## The minimum direct gap across crystals of space group I-4m2 that contain oxygen and the search for a match

Among 10 crystals of space group I-4m2 that contain oxygen, we look for one with a minimum direct gap of 4.650 eV, within 0.200 eV, calculating the minimum direct gap with mBJ in VASP 6.6.1 for one candidate at a time. All structures were taken from an earlier relaxation with PBE. Below, the candidates are listed together with their known mean atomic mass.

```
candidate  mean atomic mass (u)
YVSi2O8                      27
ScVSi2O8                     23
ZrHf2SiO8                    50
Hf2SiSnO8                    53
HfSi2SnO8                    40
Hf2SiPbO8                    60
ZrHfSi2O8                    38
Hf2SiGeO8                    49
Hf2TiSiO8                    47
VInSi2O8                     29
```

For crystals of space group I-4m2 that contain oxygen, earlier results indicate that the minimum direct gap is mostly larger where the mean atomic mass is higher. We rely on this when choosing candidates. Calculating ScVSi2O8 first, we find a minimum direct gap of 1.732 eV. To bring the result up, we pick a crystal with a higher mean atomic mass, namely HfSi2SnO8 (40 u), and obtain 4.245 eV. Drawing a straight line through the last two points, we expect the target at a mean atomic mass of roughly 43 u. Hf2TiSiO8, at 47 u, is the nearest of those remaining and gives 4.730 eV. That result lies within the tolerance, which makes this crystal the one sought. The search took three runs in total.